Aim: among 16 films with (010) faces that contain carbon, find one with a work function of 4.2 eV, within 0.1 eV. Candidates are calculated one by one with PBEsol in Quantum ESPRESSO 7.5.

Known mean nearest-neighbour distance per candidate, taken from previous calculations:

```
candidate        crystal structure    film  mean nearest-neighbour distance (Å)
ZrTiC2(010)                   Pmmn   6.8 Å                               2.1796
ZrHfMo2C4(010)                C2/m   7.9 Å                               2.1007
Hf2Ti2NbC5(010)               Imm2   6.7 Å                               2.1666
Zr2Hf3C5(010)                 Immm   6.9 Å                               2.2642
Nb3CN2(010)                   Amm2   9.1 Å                               2.0478
Hf4CN(010)                    Cmmm  15.1 Å                               2.2192
HfTaNbC3(010)                 Imm2   6.7 Å                               2.1766
Zr3Hf2C2N3(010)               Immm   6.8 Å                               2.2231
ZrHfCN(010)                 P2_1/m   4.9 Å                               2.2023
TiNb2CN2(010)                 Imm2   4.3 Å                               2.1089
TaNb2C3(010)                  Immm   8.9 Å                               2.1254
Ti2NbW3C6(010)                C2/m  13.8 Å                               2.1184
Ta3CN2(010)                   Amm2   4.6 Å                               2.0102
Zr3CN2(010)                   Immm   6.9 Å                               2.2310
Ta5NbC3N3(010)                Amm2   4.5 Å                               2.0064
V2C(010)                      Pbcn   8.5 Å                               1.9577
```

Guide for the search: in films with (010) faces that contain carbon, earlier results pair a larger mean nearest-neighbour distance mostly with a smaller work function.

Starting with Zr3Hf2C2N3(010), the work function comes out as 2.7 eV. A smaller mean nearest-neighbour distance should raise the result. Candidate Ta5NbC3N3(010) (2.0064 Å) gives 4.5 eV. The last two results, joined by a straight line, place the target near a mean nearest-neighbour distance of 2.0425 Å. Of the remaining candidates, Nb3CN2(010) (2.0478 Å) is closest. Result 4.2 eV. This crystal is the one sought. Search complete.